Pressure needed to reach a target mean nearest-neighbour distance in Cs4TiGeCl12 (R-3m)

Using SevenNet-0 in SevenNet, we determine at which pressure the mean nearest-neighbour distance of Cs4TiGeCl12 (R-3m) comes to 2.615 Å, within 0.006 Å. For this question, results exist at 0, 2, 4 and 8 GPa only.

A first calculation at 8 GPa yields 2.548 Å.
Because pressure usually brings the atoms closer together, a result that is too low tells us which side to search on. The next run uses 4 GPa and gives 2.583 Å.
A straight line through the last two runs reaches the target at about 0.3 GPa. The nearest available setting is 0 GPa, which gives 2.662 Å.
The last two results, joined by a straight line, reach the target at about 2.4 GPa. Taking the nearest available setting, 2 GPa, gives 2.611 Å.
This meets the target within the tolerance, and the search stops after four runs.